For NbSbCl8 (C2/m), the pressure is sought at which its mean nearest-neighbour distance comes to 2.403 Å, within 0.001 Å, by means of PBE+D3(BJ) calculations performed with VASP 6.6.1. Calculations are available only at 0, 0.5, 1 and 2 GPa, so the answer can be given only in terms of these settings.

At 0 GPa, the initial run produces 2.415 Å. It is established that pressure usually brings the atoms closer together. As the value found up to this point is too high, the search continued at 1 GPa, where the calculation gave 2.409 Å.

A straight line through the last two runs reaches the target at about 2.00 GPa. The nearest available setting is 2 GPa, which gives 2.403 Å. The result is thus within the tolerance, which concludes the search after three runs.